For GeO2 (rutile), the thickness of a film with (100) faces was varied to bring the minimum direct gap to 2.7 eV, within 0.1 eV. Each run was a PBEsol calculation in GPAW. Calculations could be done only for the settings 4.4, 8.9, 13.3 and 17.7 Å, and no values between or beyond these were available.

The first run, at 17.7 Å, gave 1.8 eV. Since the first run had been at the end of the available settings and its value was too low, the remaining candidates all lay on one side. Running 8.9 Å next gave 2.2 eV. The last step had gone in the right direction but not far enough, so the next run was at 4.4 Å, further on. This gave 2.8 eV. At 4.4 Å the value was 2.8 eV, which met the target. The search took three runs.